Among 11 crystals that contain tin, one with a c-axis Drude plasma energy of 6.925 eV, within 0.100 eV, is sought. Candidates are calculated one at a time with r2SCAN in VASP.

Earlier calculations give the volume per atom of each candidate:

| candidate | structure | volume per atom (Å³) |
|---|---|---|
| Au5Sn | R32 | 18.42 |
| Cu2AgSn | P-6m2 | 17.78 |
| AgAu2Sn | P4/mmm | 19.38 |
| InAg2Sn | P4/mmm | 21.09 |
| Ag2AuSn | P-6m2 | 19.52 |
| HfTiSnN3 | I4mm | 11.70 |
| InAu2SnSb | P3m1 | 24.47 |
| CuAgSn2 | P3m1 | 20.82 |
| AuPd2SnSb | P3m1 | 19.87 |
| AgPd2Sn | P4/mmm | 16.93 |
| In2AuSn | P-6m2 | 24.76 |

The choice is guided by earlier results for crystals that contain tin: where the volume per atom is larger, the c-axis Drude plasma energy is mostly higher as well. The first result, for InAg2Sn, is 7.997 eV. This is above the target. A candidate with a smaller volume per atom should help, and AgAu2Sn has one, at 19.38 Å³. Its result is 6.909 eV. That meets the target of 6.925 eV, and the search stops after two runs.